Finding a given density among crystals that contain aluminium

The task is to find, among 12 crystals that contain aluminium, one with a density of 6.253 g/cm³, within 0.100 g/cm³. Candidates are calculated one by one with MACE-MPA-0 in MACE.

The mean atomic mass is known for every candidate. It is given below:

| candidate | structure | mean atomic mass (u) |
|---|---|---|
| NbAl | C2/m | 59.9 |
| AlGaPN | Pmm2 | 35.4 |
| AlNiPtAs | Pmn2_1 | 88.9 |
| AlIn2SbAs2 | P3m1 | 88.0 |
| ScAl2InO6 | I-42m | 31.0 |
| NbAlFe2 | Heusler | 57.9 |
| AlN | P6_3/mmc | 20.5 |
| YAlInN3 | Imm2 | 45.5 |
| GdAl3Cu | I4mm | 60.3 |
| AlGa5AsP5 | Cm | 50.4 |
| ZnAl4CdO8 | C2/m | 29.6 |
| GdYAl2O6 | R32 | 39.6 |

Among crystals that contain aluminium, those with a higher mean atomic mass mostly have a higher density. We use this trend to choose the next candidate. For the first candidate, AlN, the density is 3.443 g/cm³. This is too low. The next candidate should have a higher mean atomic mass. NbAlFe2, at 57.9 u, gives 7.394 g/cm³. A straight line through the two latest results hits the target at a mean atomic mass of roughly 47.1 u. The best match left is YAlInN3 with 45.5 u. Its value is 6.166 g/cm³. Its result lies within the tolerance of the target value, 6.253 g/cm³. This crystal is the one sought.